The aim was a density of 6.44 g/cm³ for FeSiGe (Fmmm), within 0.02 g/cm³, by adjusting the biaxial strain in the (001) plane. All runs were PBEsol calculations in VASP. Bear in mind that the only settings available for runs are -1.5, 0, +1.5 and +3 %.

To begin with I did a run at 0 % and got 6.73 g/cm³.

So far the value had come out too high. As stretching a crystal usually lowers its density, the sensible next step was +1.5 %, and that run gave 6.58 g/cm³.

Drawing a straight line through the last two results gives about +2.9 % for the target. The closest setting I could use was +3 %, and there the result was 6.45 g/cm³.

That falls within the tolerance, so no further runs were needed.

I've listed every run below in the order it was carried out.

| strain (%) | density (g/cm³) |
|---|---|
| 0 | 6.73 |
| 1.5 | 6.58 |
| 3 | 6.45 |